The aim is to find the biaxial strain in the (001) plane at which WSiGe (I4mm) has a density of 10.95 g/cm³, to within 0.02 g/cm³. Each trial setting is calculated with PBE using CP2K 2026.2. Runs are available at -0.75, 0, +0.75 and +1.5 % and at no other settings.

At 0 %, the starting point, the calculation yields 10.83 g/cm³.

The value obtained so far is too low. Since stretching a crystal usually lowers its density, the next run uses -0.75 %, which gives 10.96 g/cm³.

That is within the tolerance, and the search stops here, after two runs in total.

By interpolation, the setting for exactly 10.95 g/cm³ lies at about -0.692 %.